## Target static permittivity of TiCoSb (half-Heusler): scan over strain along [110] under uniaxial stress

Calculations with PBEsol in the unnamed plane-wave code were run for TiCoSb (half-Heusler) to find the strain along [110] under uniaxial stress giving a static permittivity of 30.85, within 0.04. Runs could be carried out only at -2.4, -1.2, 0, +1.2 and +2.4 %.

A first run was made at 0 %. It gave 30.59. This came out too low, but one run alone did not show the direction, so a second run followed at -2.4 %, giving 30.22. A straight line through the last two runs reached the target at about +1.7 %. The nearest available setting was +1.2 %, which gave 30.83. With this result inside the tolerance, the search was complete after three runs.